# Screening crystals that contain bismuth for a wanted volume per atom

Which of these 10 crystals that contain bismuth reaches a volume per atom of 22.70 Å³ (within 1.00 Å³)? We check one candidate after another with PET-OMat-S calculations in UPET 0.3.1. The table below gives the mean atomic mass of each candidate, which is known beforehand.

\begin{tabular}{lr}
\hline
candidate & mean atomic mass (u) \\
\hline
HfCoBi (half-Heusler) & 148.80 \\
LaFe2BiO6 (R3) & 55.56 \\
Na2Bi2TeS3 (Cm) & 85.97 \\
InNi2BiSb2 (R3m) & 114.12 \\
LiNd2AgBi4 (P-4m2) & 154.90 \\
Rb2KBiF6 (Fm-3m) & 53.30 \\
Cs4NbBiI12 (R-3m) & 130.91 \\
LiCo4Bi2P (P4/mmm) & 86.45 \\
In3TlBi2Sb2 (Cm) & 151.29 \\
TiMn2BiO6 (R3) & 46.27 \\
\hline
\end{tabular}

Earlier results for crystals that contain bismuth show that those with a higher mean atomic mass mostly have a larger volume per atom. We use that to pick the next candidate. Our first calculation is for TiMn2BiO6. The result is 12.35 Å³. The result is below the target, so we move to a higher mean atomic mass and try LiCo4Bi2P, at 86.45 u. It gives 19.71 Å³. A linear estimate from the last two results points to a mean atomic mass of roughly 102.77 u. The closest remaining candidate is InNi2BiSb2, at 114.12 u, which gives 22.15 Å³. This crystal meets the target of 22.70 Å³ within the tolerance, and the search ends.